Target: an effective hole mass of 1.31 mₑ, give or take 0.07 mₑ. Candidates: 12 crystals of space group P2_1/m. Method: r2SCAN in the unnamed code, one crystal per run. For every candidate, the band gap is available from earlier calculations. They are listed below.

| candidate | band gap (eV) |
|---|---|
| La2Si2O7 | 5.5 |
| Ga6S7 | 0.5 |
| In3BiS6 | 2.0 |
| Al2AsP | 0.6 |
| HfSnS4 | 0.6 |
| SrAgBiSe3 | 1.2 |
| LiSbS2 | 0.5 |
| TiSnO3 | 2.3 |
| Sr2ZnBiP | 0.6 |
| YSc2N3 | 0.4 |
| YGa2N3 | 1.6 |
| MgGeO2 | 2.8 |

Among crystals of space group P2_1/m, a larger band gap has mostly gone with a larger effective hole mass in earlier results, so the search uses that. First candidate: LiSbS2. Its effective hole mass comes out at 0.15 mₑ. Below target. Next is TiSnO3, with a larger band gap of 2.3 eV. Result: 1.26 mₑ. So TiSnO3 is the answer, with 1.26 mₑ. We needed two runs.